I searched 14 films with (11-20) faces for a net spin moment per atom of 1.64 μB, allowing 0.06 μB. The calculations were made with PBE in VASP 6.6.1, one candidate after another. The table below lists the mean nearest-neighbour distance of each candidate, as known from earlier calculations.

```
candidate       crystal structure                    film  mean nearest-neighbour distance (Å)
FeNiPt(11-20)                P3m1                   4.0 Å                               2.4433
CoRh(11-20)               WC type                   5.3 Å                               2.4691
PrCuO2(11-20)                R-3m                   3.7 Å                               1.9053
AlCoCu(11-20)                P3m1                   5.3 Å                               2.4048
FePd(11-20)               WC type                   5.4 Å                               2.5029
MnFeTe2(11-20)              P-3m1                   4.1 Å                               2.6722
MgNiO2(11-20)                R-3m                   6.0 Å                               2.0096
TiMo2N3(11-20)                  –  9 Å, Ti at the surface                               2.1023
MnSb(11-20)             NiAs type                   4.1 Å                               2.6467
FeCoNi(11-20)                P3m1                   6.0 Å                               2.3910
FeNi2Pt(11-20)              P-6m2                   5.3 Å                               2.4661
NaNdS2(11-20)                R-3m                   4.1 Å                               2.6592
NiPt(11-20)                  R-3m                   6.8 Å                               2.5421
NiCu(11-20)                  R-3m                   8.8 Å                               2.4479
```

Earlier results for films with (11-20) faces show that those with a larger mean nearest-neighbour distance mostly have a larger net spin moment per atom. I used this to guide the choice of candidates.

The search began with CoRh(11-20), which gave 1.50 μB.

This value is too low. A larger mean nearest-neighbour distance was called for, so I chose FePd(11-20), at 2.5029 Å, which gave 1.68 μB.

This is the crystal I was looking for, so the search ends here.